At which biaxial strain in the (111) plane does the density of Sn4Se3S (Pm-3m) reach 5.50 g/cm³, within 0.01 g/cm³? This is determined here through PBE calculations in VASP. The runs were restricted to 0, +1.2, +2.4 and +3.6 %, and no other settings can be evaluated.

The first run, at 0 %, gives 5.70 g/cm³.

At this stage the result is too high. It is known that stretching a crystal usually lowers its density. The search therefore moves to +1.2 %, where the value is 5.63 g/cm³.

On a linear estimate from the last two runs, about +3.4 % is required. The run at +3.6 %, closest to this, gives 5.50 g/cm³.

With this result inside the tolerance, the search stops.